# Finding a chosen density among crystals of space group Pmm2 that contain sulfur

Here the question is which of 13 crystals of space group Pmm2 that contain sulfur gives a density of 6.4 g/cm³. A deviation of 0.1 g/cm³ is allowed. The density is calculated candidate by candidate, using PET-OMat-S in UPET. The table below shows the known mean atomic mass of each candidate.

| candidate | mean atomic mass (u) |
|---|---|
| Zn2Cd2SeS3 | 66.3 |
| Sr2InSbS6 | 60.4 |
| Ge4Te2SeS | 82.1 |
| Cd2Hg2Te2SeS | 124.0 |
| SnPbSeS | 109.2 |
| MgZnSeS | 50.2 |
| Sr2VInS6 | 53.3 |
| Sr2InPS6 | 51.3 |
| Zn2Cd2TeS3 | 72.4 |
| Sr2NbInS6 | 57.5 |
| Cd3HgSe2S2 | 95.0 |
| HfTiPb2S6 | 83.3 |
| KAlTeS | 56.4 |

For crystals of space group Pmm2 that contain sulfur, earlier results link two properties. When the mean atomic mass is higher, the density is mostly higher. The search follows this trend.

The first calculation is for Ge4Te2SeS. It gives a density of 5.4 g/cm³. The value is too low. The next crystal, Cd3HgSe2S2, has a higher mean atomic mass: 95.0 u. It gives 5.6 g/cm³. This lies below the target. A higher mean atomic mass should help. SnPbSeS is taken next, with a mean atomic mass of 109.2 u. The result is 6.4 g/cm³. The value lies within the tolerance. The crystal we wanted has been found.